We search 10 crystals that contain manganese for a mean nearest-neighbour distance of 2.0199 Å, within 0.0300 Å, running PBE in the unnamed code on a single candidate at each step.

The table below lists the known mean atomic mass for every candidate.

| candidate | structure | mean atomic mass (u) |
|---|---|---|
| Mn3Ni3SbP2 | P-6 | 58 |
| Mn3Cr3O8 | R-3m | 32 |
| MnFe4Co2Pt | P4/mmm | 74 |
| MnHgSe2 | R3m | 103 |
| Ba3Nb2MnO9 | P-3m1 | 53 |
| MgMnSe2 | Fd-3m | 59 |
| Mn4O5 | Cmcm | 33 |
| V2MnNiO7 | C2 | 30 |
| MnGa2FeF10 | C2/m | 31 |
| VMnCrAlO6 | R3 | 28 |

Among crystals that contain manganese, a higher mean atomic mass mostly goes with a larger mean nearest-neighbour distance, according to earlier results. The search uses this to choose among the candidates.

1. The search begins with MgMnSe2. Its mean nearest-neighbour distance comes out at 2.7228 Å.
2. Since the value is too high, the next choice is VMnCrAlO6, with a lower mean atomic mass of 28 u. The calculation returns 1.9283 Å.
3. We next calculate Mn3Cr3O8, whose mean atomic mass of 32 u lies nearest to the estimate of about 32 u from a straight line through the last two results. It gives 2.0210 Å.

This crystal matches the target of 2.0199 Å, so no further candidate is needed.